## Search of crystals of space group Cmcm for a wanted formation energy

The question was which of 11 crystals of space group Cmcm has a formation energy of -3.27 eV/atom, within 0.10 eV/atom. The formation energy was calculated with PBE in VASP 6.6.1, for one candidate at a time. The mean nearest-neighbour distance of each candidate is known from earlier calculations and is listed below.

```
candidate,mean nearest-neighbour distance (Å)
LiMgF3,1.99
Y2ZrO5,2.14
CsYCdTe2Se,2.99
Ag2AuAs,2.56
BaCaZr2O6,2.21
Hf2Ag,3.01
KLiZrS3,2.52
TaSbSe5,2.55
NiAgAu2Sn2,2.75
Au2SiP2,2.31
K2LiP,2.88
```

The candidates were chosen with the help of earlier results for crystals of space group Cmcm, in which a larger mean nearest-neighbour distance mostly goes together with a higher formation energy.

The search was started with Au2SiP2, which gave 0.12 eV/atom.

To bring the result down, Y2ZrO5 was taken next, as its mean nearest-neighbour distance of 2.14 Å is smaller. It gave -3.56 eV/atom.

The last two results, joined by a straight line, reach the target at a mean nearest-neighbour distance of about 2.15 Å. The candidate nearest to this, BaCaZr2O6 (2.21 Å), gave -3.28 eV/atom.

The tolerance is met, so this is the crystal that was being looked for.